Which of the 12 crystals with the half-Heusler structure reaches an effective electron mass of 2.1 mₑ, within 0.1 mₑ? The candidates are calculated in turn with WC, using FLEUR. Before the present calculations, all structures were relaxed with PBEsol.

Values of the minimum direct gap from earlier calculations are available for all candidates and are listed below.

| candidate | minimum direct gap (eV) |
|---|---|
| TiCoSb | 1.8 |
| YNiSb | 1.3 |
| ZrNiGe | 1.0 |
| VCoSi | 1.0 |
| TiCoBi | 1.6 |
| HfAlAu | 0.7 |
| HfNiGe | 1.2 |
| TiNiGe | 1.4 |
| LiGaC | 1.6 |
| TiCoAs | 2.1 |
| NbCoSi | 1.1 |
| HfPdSi | 1.4 |

Among crystals with the half-Heusler structure, a larger minimum direct gap has mostly been found together with a larger effective electron mass in earlier results. The search makes use of this. For LiGaC, taken first, the result is 0.3 mₑ. This is too low, so a crystal with a larger minimum direct gap is chosen next: TiCoAs, with a minimum direct gap of 2.1 eV. It gives 2.8 mₑ. Since the value lies above the target, TiCoSb follows, with its smaller minimum direct gap of 1.8 eV. It yields 2.1 mₑ. This agrees with the target of 2.1 mₑ within the tolerance, which identifies the crystal sought after three runs.